Screening of films that contain indium by surface energy

A crystal with a surface energy of 0.570 J/m², to within 0.060 J/m², is to be found among 12 films that contain indium. Each candidate is calculated in turn with PET-OMat-S+D3(BJ) in UPET.

For each candidate, the mean nearest-neighbour distance had already been calculated. These values are collected in the table below.

```
candidate        crystal structure    film  mean nearest-neighbour distance (Å)
GaIn2SbAs2(010)                 Cm   8.6 Å                                2.565
In2CuAuO4(010)                C2/m   6.6 Å                                1.985
Al3InAs4(010)                   Cm   6.1 Å                                2.470
In2AsN(100)                 Pmn2_1   5.8 Å                                2.251
InN(10-10)                wurtzite   9.3 Å                                2.113
ScGaInN3(11-20)               P3m1   6.3 Å                                2.046
Y2Sc2InN5(100)                C2/m  18.8 Å                                2.228
In3As2P(11-20)                P3m1   8.6 Å                                2.592
AlInAsP(11-20)                 R3m   8.1 Å                                2.430
Al2In3SbP4(010)                 Cm   8.2 Å                                2.457
AlIn2AsP2(100)                Imm2   8.3 Å                                2.434
GaInSbAs(11-20)                R3m   4.3 Å                                2.537
```

In the earlier results for films that contain indium, the surface energy was mostly lower for crystals whose mean nearest-neighbour distance is larger. This trend guided the order in which candidates were examined.

The first candidate is In2AsN(100), and its surface energy comes out as 0.742 J/m².

A crystal with a larger mean nearest-neighbour distance is required, as the last value is too high. AlInAsP(11-20), whose mean nearest-neighbour distance is 2.430 Å, yields 0.747 J/m².

Against expectation, AlInAsP(11-20) gives a value further from the target. The mean nearest-neighbour distance thus does not account for everything, and further candidates are calculated. With the result too high, Al3InAs4(010) is taken next, as its mean nearest-neighbour distance of 2.470 Å is larger. It gives 0.889 J/m².

The result for Al3InAs4(010) has moved away from the target, against the rule of thumb, so the mean nearest-neighbour distance is not all that counts. The search is continued. With the result too high, GaIn2SbAs2(010) is taken next, as its mean nearest-neighbour distance of 2.565 Å is larger. It gives 0.606 J/m².

The target of 0.570 J/m² is matched within the tolerance by this crystal, and the search was closed after four runs.